Among 15 crystals that contain sulfur, one with a density of 6.0 g/cm³, within 0.1 g/cm³, is to be found. Candidates are calculated one at a time with revPBE in SIESTA 5.4.2.

Known in advance for all candidates is the mean atomic mass, given in the following table.

<table>
<tr><th>candidate</th><th>structure</th><th>mean atomic mass (u)</th></tr>
<tr><td>Cu2ZnSnS4</td><td>I-4</td><td>54.93</td></tr>
<tr><td>CdZnS2</td><td>P3m1</td><td>60.48</td></tr>
<tr><td>CdBiS2Br</td><td>C2/m</td><td>93.08</td></tr>
<tr><td>Ta3VS10</td><td>Pm</td><td>65.31</td></tr>
<tr><td>CdHgSeS</td><td>Pmm2</td><td>106.01</td></tr>
<tr><td>Ge3TeSeS</td><td>Imm2</td><td>76.09</td></tr>
<tr><td>PtS2</td><td>Pnnm</td><td>86.40</td></tr>
<tr><td>SiS2</td><td>I-42d</td><td>30.74</td></tr>
<tr><td>Pb2SeS</td><td>Pmm2</td><td>131.36</td></tr>
<tr><td>Cd3SiS</td><td>P3m1</td><td>79.47</td></tr>
<tr><td>Pb2SeS</td><td>P3m1</td><td>131.36</td></tr>
<tr><td>Cd4Pb2TeS5</td><td>P3m1</td><td>96.00</td></tr>
<tr><td>Cu6TeS5</td><td>P3m1</td><td>55.76</td></tr>
<tr><td>Cd5Te2Se2S</td><td>R3m</td><td>100.73</td></tr>
<tr><td>Hg6TeS5</td><td>P3m1</td><td>124.29</td></tr>
</table>

Among crystals that contain sulfur, a higher mean atomic mass has mostly gone with a higher density in earlier results. The choice is guided by this. The first candidate is Pb2SeS (Pmm2), with a density of 7.3 g/cm³. Since the last value exceeds the target, a candidate with a lower mean atomic mass is chosen. CdHgSeS (106.01 u) gives 6.0 g/cm³. The crystal sought has been found.